Which pressure gives W2MoS9 (Cmmm) a volume per atom of 25.52 Å³? The tolerance is 0.07 Å³. Runs with PET-OMAD-S in UPET settle this. Each run must use one of the settings 0, 1.5, 3 and 4.5 GPa.

Run one is at 0 GPa. It gives 26.99 Å³. The value so far is too high. It is known that pressure lowers the volume per atom. The next setting is chosen on the side this points to. That setting is 3 GPa. It gives 25.97 Å³. By a linear estimate, the target lies near 4.3 GPa. The next run uses 4.5 GPa, which is nearest. It gives 25.52 Å³. This value counts as a match for the target of 25.52 Å³. The search ends here.

All runs described above appear in the following table. They are given in the order of execution.

| pressure (GPa) | volume per atom (Å³) |
|---|---|
| 0 | 26.99 |
| 3 | 25.97 |
| 4.5 | 25.52 |